To find a crystal among 10 crystals of space group P-1 whose band gap equals 1.152 eV within 0.200 eV, we calculated the band gap candidate by candidate using HSE06@PBE in GPAW. The crystal structures used in these calculations had been relaxed beforehand with PBE+D3(BJ).

As a guide to the search, the table below lists the mean atomic mass of each candidate, which is already known.

```
candidate    mean atomic mass (u)
LiBH8O7                      8.11
NbSeSBr2                    72.75
Mg2BrCl3                    39.14
NaBH8O7                      9.05
As2Se3S11                   46.21
As2S3                       49.20
KBH8O7                      10.00
Re3Te2Se2Br                131.46
RbBH8O7                     12.73
AlInAg2Cl8                  53.43
```

Among crystals of space group P-1, earlier results indicate that a higher mean atomic mass is mostly accompanied by a smaller band gap. This relation was used to select the next candidate. The search started with Mg2BrCl3, whose band gap comes out as 6.333 eV. As the value lies above the target, the search continued with NbSeSBr2, which has a higher mean atomic mass of 72.75 u and gives 1.900 eV. This is above the target, so we turned to a crystal with a higher mean atomic mass, namely Re3Te2Se2Br (131.46 u), which gives 1.190 eV. This crystal is therefore the one sought, and the search ended after three runs.